Picking out one of the crystals that contain silicon by its density

Out of 9 crystals that contain silicon, which one has a density of 2.53 g/cm³ within 0.10 g/cm³? Candidates are calculated one at a time with MACE-MPA-0+D3(BJ) in MACE to answer this.

Below are the candidates together with their mean atomic mass, which is known already.

| candidate | structure | mean atomic mass (u) |
|---|---|---|
| Si2SnCO8 | P3m1 | 26.2 |
| SiGeSn2O8 | P2_1 | 38.8 |
| Cs2Ag2SiGeO6 | C2 | 56.5 |
| Na2ZnSiO4 | C222_1 | 25.4 |
| Sc2SiSnO7 | Cm | 31.7 |
| Mg4SiGe | P4/mmm | 33.0 |
| Co2SiGe | P2_1 | 54.6 |
| Zn4Si3GeP8 | P-4 | 41.6 |
| SiGeO4 | P-3m1 | 27.5 |

For crystals that contain silicon, earlier results show that the density is mostly higher where the mean atomic mass is higher, so the search follows that trend. The search begins with Co2SiGe, for which the density is 8.11 g/cm³. Being too high, this calls for a candidate with a mean atomic mass that is lower. Si2SnCO8, at 26.2 u, gives 2.47 g/cm³. That matches the target of 2.53 g/cm³, and the search ends after two runs.